Which pressure gives SiGe2 (Imm2) a volume per atom of 19.29 Å³? We accept results within 0.08 Å³. The calculations use CP2K with LDA. Only a fixed set of settings can be used. These are 0, 2, 4 and 8 GPa.

At 0 GPa, the first run gives 20.98 Å³.

With the value too high, and knowing that pressure lowers the volume per atom, we choose 2 GPa. This run gives 20.50 Å³.

The linear estimate from the last two runs is about 7.0 GPa. The closest setting we can use is 8 GPa. There the result is 19.34 Å³.

The value matches 19.29 Å³ within the tolerance, and no further run is needed.